## Looking through crystals that contain oxygen for a target band gap

I looked for a crystal with a band gap of 2.689 eV, within 0.200 eV, among 12 crystals that contain oxygen, working through them one at a time with PBE+D3 in Quantum ESPRESSO 7.5. Before these calculations, the structures were relaxed with PBE. For every candidate the mean atomic mass was already available, as the table below shows.

| candidate | mean atomic mass (u) |
|---|---|
| MgZnO2 (P4/mmm) | 30.42 |
| AlInO3 (R3c) | 37.96 |
| Ag2CO3 (C2/m) | 45.96 |
| GeSnO4 (Pmn2_1) | 42.56 |
| SiO2 (P3_221) | 20.03 |
| MgCd2SnO4 (P4mm) | 53.98 |
| ZnO (rock salt) | 40.69 |
| Na2SeO (P-6m2) | 35.24 |
| LuAl2GaO6 (R3) | 39.47 |
| Mg2Zn2CdCuO6 (Cm) | 37.61 |
| Mg3ZnO4 (Cmmm) | 25.29 |
| NaBiO2 (C2/c) | 65.99 |

Earlier results for crystals that contain oxygen show that those with a higher mean atomic mass mostly have a smaller band gap, and I used this to guide the choice. The first candidate was MgZnO2, with a band gap of 1.483 eV. To bring the value up, the next candidate needed a lower mean atomic mass, so I took SiO2 (20.03 u), which gave 5.603 eV. A linear estimate from the last two results gives a mean atomic mass of roughly 27.38 u, so I took Mg3ZnO4, the nearest of those left at 25.29 u, and got 3.240 eV. We have now finished three runs without finding a suitable crystal. Taken together, the search rule and the results suggest a mean atomic mass somewhere between 25.29 u and 30.42 u, with 2.689 eV as the value we were after, but there is no candidate left to try in that range. For reference, the closest value came from Mg3ZnO4, which gave 3.240 eV.